The aim is to find the shear strain between [001] and [010] at which the band gap of GeSnS2 (Pmn2_1) reaches 0.707 eV, to within 0.005 eV. The band gap is calculated with rev-vdW-DF2 in VASP. Calculations are available only at the following settings: 0, +1.5, +3 and +4.5 %.

At 0 %, the first run yields 0.809 eV. With the first value too high at an end of the available range, all remaining settings lie on one side of it. Next comes +3 %, at which the result is 0.798 eV.

This is closer, but not yet close enough, so +4.5 % is tried next, further in the same direction. It gives 0.710 eV. That is close enough to 0.707 eV, and no further runs are made. In total three runs were needed.